Runs with rev-vdW-DF2 in CP2K 2026.2 are used to locate the biaxial strain in the (10-10) plane at which the mean nearest-neighbour distance of HfTaC2 (R-3m) equals 2.219 Å, within 0.002 Å. Available settings for the runs: -3, -2, -1 and 0 %. No other values can be run.

The first calculation, at 0 %, yields 2.248 Å. The value is too high. Stretching a crystal usually moves its atoms apart, so the search moves to -1 %, which gives 2.233 Å. The last two runs, joined by a straight line, put the target near -1.9 %. At -2 %, the nearest setting, the result is 2.218 Å. The target was 2.219 Å, and this result is within tolerance. Done.

Runs, in chronological order:

| strain (%) | mean nearest-neighbour distance (Å) |
|---|---|
| 0 | 2.248 |
| -1 | 2.233 |
| -2 | 2.218 |